The target is a substitution energy of 7.3 eV, within 0.3 eV. The candidates are 12 antimony-doped crystals. They are calculated one after the other with r2SCAN in the unnamed code. For each candidate, the distance to the site's neighbours is known from earlier calculations. The table shows these values.

```
candidate   crystal structure                      defect  mean distance to neighbours (Å)
ZrN                 rock salt  Sb-doped, cell of 32 atoms                             2.32
UOs2Si2                I4/mmm  Sb-doped, cell of 40 atoms                             2.57
VMoN2                   P-6m2  Sb-doped, cell of 36 atoms                             2.26
LiInSe2              I4_1/amd  Sb-doped, cell of 32 atoms                             2.98
ZnSiP2                  I-42d  Sb-doped, cell of 32 atoms                             2.56
Pd                        fcc  Sb-doped, cell of 27 atoms                             2.78
TaSi4C5                  P3m1  Sb-doped, cell of 40 atoms                             2.15
SnPb4TeSe4                 Cm  Sb-doped, cell of 30 atoms                             2.98
Ni3Si              Cu3Au type  Sb-doped, cell of 32 atoms                             2.55
Ge2Sn3                     Cm  Sb-doped, cell of 30 atoms                             3.16
FeCo                CsCl type  Sb-doped, cell of 32 atoms                             2.55
NbN                   WC type  Sb-doped, cell of 36 atoms                             2.39
```

We rely on a trend seen in antimony-doped crystals. There, the substitution energy is mostly lower when the distance to the site's neighbours is larger. The trend applies only to antimony-doped crystals. The search begins with Sb-doped NbN. The result is 5.8 eV. Too low. Next comes Sb-doped VMoN2, whose distance to the site's neighbours is smaller at 2.26 Å. Its result is 7.2 eV. This is within the tolerance. The search is complete.